Selecting a crystal from crystals of space group Immm by its formation energy

The question is which of 10 crystals of space group Immm has a formation energy within 0.070 eV/atom of −1.489 eV/atom. Calculations with TM in VASP are made for one candidate after another.

Earlier calculations give the volume per atom of every candidate. These values are collected in the table below.

| candidate | volume per atom (Å³) |
|---|---|
| NiCuAg2Sn2 | 17.3 |
| SiSnPb2O8 | 12.1 |
| ScIn2N3 | 12.3 |
| Y2ScN3 | 13.6 |
| NiCuAu2Sn2 | 17.2 |
| IrW3O8 | 11.3 |
| ScGa2N3 | 10.2 |
| ScAl2N3 | 9.4 |
| SiGe2SnO8 | 9.8 |
| Hf2SiSnO8 | 11.2 |

The choice of candidates rests on earlier results for crystals of space group Immm. In these, the formation energy is mostly higher where the volume per atom is larger. The first candidate, NiCuAu2Sn2, gives −0.147 eV/atom. Since the result is too high, ScIn2N3 is chosen next for its smaller volume per atom of 12.3 Å³. It yields −0.577 eV/atom. The result is above the target. The next candidate, ScAl2N3, has a smaller volume per atom of 9.4 Å³ and gives −1.455 eV/atom. The target was −1.489 eV/atom, and this result lies within the tolerance. This crystal is therefore the one that was sought.